We look for the share of Se replaced by S at which BiSbTeSe2 (P2/m) has a maximum zone-centre vibration frequency of 263.50 cm⁻¹. A deviation of up to 3.00 cm⁻¹ is accepted. Each run is a PET-MAD-S 1.6+D3(BJ) calculation with UPET. Only the settings 0, 25, 50, 75 and 100 % are available for runs.

Run 1 is at 75 % and gives 250.91 cm⁻¹. The result lies below the target. A second run at 100 % should show the direction. It gives 261.48 cm⁻¹. The result falls within the tolerance. The search is done, with two runs in total.